Calculations with r2SCAN in the unnamed plane-wave code are used to identify which of 12 crystals of space group R3m that contain arsenic has a minimum optical phonon frequency of 52 cm⁻¹, to within 1 cm⁻¹. They are done one candidate at a time. The mean nearest-neighbour distance of each candidate is known from earlier calculations and is listed in the following table.

<table>
<tr><th>candidate</th><th>mean nearest-neighbour distance (Å)</th></tr>
<tr><td>Ga3B2As5</td><td>2.24</td></tr>
<tr><td>Ga4SbAs2P</td><td>2.44</td></tr>
<tr><td>Al7Sb2As4P</td><td>2.47</td></tr>
<tr><td>InBAs2</td><td>2.23</td></tr>
<tr><td>InBSbAs</td><td>2.29</td></tr>
<tr><td>Al3In2AsP4</td><td>2.41</td></tr>
<tr><td>Ga7Sb2As4P</td><td>2.46</td></tr>
<tr><td>Ga7Sb3As4</td><td>2.50</td></tr>
<tr><td>In7Sb2As4P</td><td>2.65</td></tr>
<tr><td>In5SbAsP3</td><td>2.60</td></tr>
<tr><td>Ga3InBAs5</td><td>2.36</td></tr>
<tr><td>GaIn3As4</td><td>2.57</td></tr>
</table>

In earlier results for crystals of space group R3m that contain arsenic, the mean nearest-neighbour distance and the minimum optical phonon frequency mostly move in opposite directions: a larger mean nearest-neighbour distance goes with a lower minimum optical phonon frequency. This is used to select the next candidate.

The search opens with Ga7Sb3As4. Its minimum optical phonon frequency is 31 cm⁻¹.

Since the value lies below the target, Ga3B2As5 follows, with its smaller mean nearest-neighbour distance of 2.24 Å. It yields 52 cm⁻¹.

This agrees with the target of 52 cm⁻¹ within the tolerance, which identifies the crystal sought after two runs.